Consider MgGeO3 (Pnma). Calculations with PBEsol in ABINIT 10.8.3 are used to find the biaxial strain in the (001) plane at which its band gap equals 3.084 eV, to within 0.010 eV. The setting cannot be varied freely here, because results can be obtained at -0.5, 0, +0.5 and +1 % and at no other values.

The first run, at 0 %, gives 3.112 eV. That lies too high, but with only one result we cannot yet tell which way to move. A second run at −0.5 % gives 3.174 eV. That moved away from the target, so the next run is at +0.5 %, on the opposite side, and yields 3.049 eV. The target of 3.084 eV falls between the results for 0 % and +0.5 %, two neighbouring settings, and neither of these results lies within the tolerance. The nearer is 0 %, at 3.112 eV. If the result changed linearly between the two settings, the target would be reached at about +0.22 %.